Target: a band gap of 2.789 eV ± 0.009 eV for Ba3MgNb2O9 (P-3m1), by adjusting the strain along [0001] under uniaxial stress. Calculations: PBEsol, GPAW. Settings available for runs: -3.6, -2.4, -1.2 and 0 %. Intermediate values are not covered.

Starting at 0 %, the result is 2.833 eV. −2.4 % is tried next and gives 2.727 eV. It was the only direction left, because the first run used an extreme setting and its value was too high. A straight line through the last two runs reaches the target at about −1.0 %. The nearest available setting is −1.2 %, which gives 2.784 eV. The result lies within the tolerance, and the search ends after three runs.

The following table gives every run from this page in the order it was made.

| strain (%) | band gap (eV) |
|---|---|
| 0 | 2.833 |
| −2.4 | 2.727 |
| −1.2 | 2.784 |